## Which pressure brings the lattice parameter b of Hf2TiMoSi4 (Pmmm) to a set value?

At which pressure does the lattice parameter b of Hf2TiMoSi4 (Pmmm) reach 4.426 Å, within 0.010 Å? You answer this with r2SCAN calculations in VASP. You can run the calculation only at 0, 4, 8, 12 and 16 GPa.

The first run, at 0 GPa, gives 4.588 Å. The current value is too high. From physics we know that pressure usually shortens the lattice parameters, so 8 GPa is the sensible next choice. It yields 4.431 Å. The value is within the tolerance, and the search ends after two runs.